The question is at which pressure the lattice parameter c of Ga2Se3 (R-3c) reaches 17.48 Å, within 0.01 Å. Calculations with PBEsol in VASP 6.6.1 answer it. Each run must use one of the settings 0, 0.5, 1 and 2 GPa.

At 0 GPa the result is 17.53 Å.
It is known that pressure usually shortens the lattice parameters. The value reached so far is too high. The next run therefore uses 1 GPa. Its result is 17.44 Å.
Drawing a straight line through the last two results gives about 0.56 GPa. The closest setting available is 0.5 GPa. It yields 17.48 Å.
The tolerance is met. The search is complete after three runs.